Using r2SCAN in the unnamed plane-wave code, I searched for the share of Sr replaced by Ba at which the density of Sr2NbAlO6 (P4/mmm) equals 5.62 g/cm³, within a tolerance of 0.05 g/cm³. As it stands, we can compute results at 0, 25, 50, 75 and 100 % and at no other settings.

I began at 75 %, which gave 6.10 g/cm³. The result is too high, but a single run cannot indicate the direction. A second run at 100 % gave 6.33 g/cm³. On a straight line through the two latest runs, the target falls at about 23 %. The run at 25 %, the closest available, gave 5.64 g/cm³. As this is within the tolerance, no further runs were needed. The search took three runs in total.